Which of the films with (11-20) faces that contain antimony has the electron affinity we want?

The question is which of 14 films with (11-20) faces that contain antimony has an electron affinity of 3.650 eV, to within 0.030 eV. To answer it, we calculate the electron affinity candidate by candidate, using PBE in SIESTA 5.4.2. The crystal structures themselves come from an earlier relaxation with PBEsol, a separate method. Each candidate's band gap is known from earlier calculations, as shown in this table:

| candidate | crystal structure | film | band gap (eV) |
|---|---|---|---|
| Al2Ga2InSb5(11-20) | R3m | 4.4 Å | 1.3 |
| Ca4Sb2Se(11-20) | P-6m2 | 5.0 Å | 1.1 |
| GaIn4Sb2P3(11-20) | R3m | 8.5 Å | 1.0 |
| Al2Ga4BiSbP4(11-20) | – | 8 Å, Bi at the surface | 0.9 |
| AlGa4Sb5(11-20) | R3m | 4.3 Å | 1.2 |
| AlGaSbP(11-20) | R3m | 6.1 Å | 0.0 |
| GaSb(11-20) | wurtzite | 12.9 Å | 0.8 |
| In3Sb2As(11-20) | P3m1 | 9.0 Å | 0.9 |
| Al2SbP(11-20) | R3m | 18.5 Å | 0.3 |
| AlIn2Sb2As(11-20) | P3m1 | 8.8 Å | 0.9 |
| GaIn2Sb3(11-20) | P3m1 | 6.8 Å | 0.2 |
| GaIn4Sb3As2(11-20) | R3m | 4.4 Å | 1.3 |
| Al4GaSb4P(11-20) | R3m | 8.5 Å | 0.8 |
| GaInSbAs(11-20) | P3m1 | 8.6 Å | 1.2 |

To choose well, we use what earlier results show for films with (11-20) faces that contain antimony, namely that a larger band gap mostly comes with a smaller electron affinity.

First we calculate AlGaSbP(11-20) and get an electron affinity of 4.825 eV. Since the result is too high, the next candidate should have a larger band gap. We take GaSb(11-20) (0.8 eV) and get 3.667 eV. This is the one we were after, with the target of 3.650 eV met, and the search ends after two runs.